We looked for the share of Se replaced by S at which Na6ZnSe4 (P6_3mc) has a volume per atom of 22.79 Å³, to within 0.10 Å³, using r2SCAN in GPAW. Only the settings 0, 25, 50, 87.5 and 100 % were available for the runs.

A first run was made at 0 % and gave 24.29 Å³. After the first run at the end of the range gave too high a value, the only settings left were on one side of it. We ran 50 % next. The result was 22.75 Å³.

With that, the target was met and the search was closed. Exactly 22.79 Å³ would lie at about 48.7 %, interpolated between the runs.